Using the unnamed code with PBEsol, I went through 11 selenium-doped crystals that contain chlorine one at a time to find one with a gap between filled and empty levels of 0.14 eV, within 0.02 eV.

The table lists the distance to the site's neighbours of each candidate, known from previous calculations.

```
candidate      crystal structure                                                               defect  mean distance to neighbours (Å)
PbClF                       Pmmn    Se-doped, −2% biaxial strain in the (100) plane, cell of 24 atoms                             2.80
CsHClF                      Ima2                                           Se-doped, cell of 32 atoms                             1.88
LiH3C3N3ClO3                 R3m                                           Se-doped, cell of 56 atoms                             2.12
Sr2CrClO4                   Pbcm                                           Se-doped, cell of 32 atoms                             3.48
KClO3                     P2_1/m                                           Se-doped, cell of 40 atoms                             1.67
Ac2BrClO2                   P4mm                                           Se-doped, cell of 24 atoms                             3.61
K2BrClO6                     R3m                                           Se-doped, cell of 40 atoms                             1.68
KCl                         Immm    Se-doped, −1% biaxial strain in the (110) plane, cell of 32 atoms                             3.21
Cs3Rb3IBr2Cl3               Cmm2                                           Se-doped, cell of 36 atoms                             3.84
Cd2H2BrClO2                 P3m1                                           Se-doped, cell of 32 atoms                             2.78
LiCl                        Immm  Se-doped, +1.5% biaxial strain in the (110) plane, cell of 54 atoms                             2.63
```

Past results on selenium-doped crystals that contain chlorine point one way. A larger distance to the site's neighbours usually comes with a smaller gap between filled and empty levels, and that helps decide what to try.

Se-doped Cd2H2BrClO2 goes first and comes out at 0.00 eV. The result is below the target, so the next candidate should have a smaller distance to the site's neighbours. Se-doped LiH3C3N3ClO3 has 2.12 Å and comes out at 0.22 eV. That's too high, so next is a crystal with a larger distance to the site's neighbours: Se-doped LiCl, at 2.63 Å. It gives 0.15 eV. This crystal fits the target of 0.14 eV. The search ends here.